# Finding the pressure that sets the volume per atom of AlGa2In3N6 (Cm)

Goal: find the pressure that gives AlGa2In3N6 (Cm) a volume per atom of 12.72 Å³, to within 0.05 Å³. Each run is a rev-vdW-DF2 calculation in CP2K. Calculations exist for 0, 4, 8 and 12 GPa and for no other settings.

At 0 GPa, the first run gives 13.67 Å³.

The value so far is too high. Since pressure lowers the volume per atom, the next setting is 8 GPa. It gives 13.01 Å³.

A straight line through the last two runs reaches the target near 11.5 GPa. The closest available setting is 12 GPa, which gives 12.74 Å³.

The value is close enough. The search ends after three runs.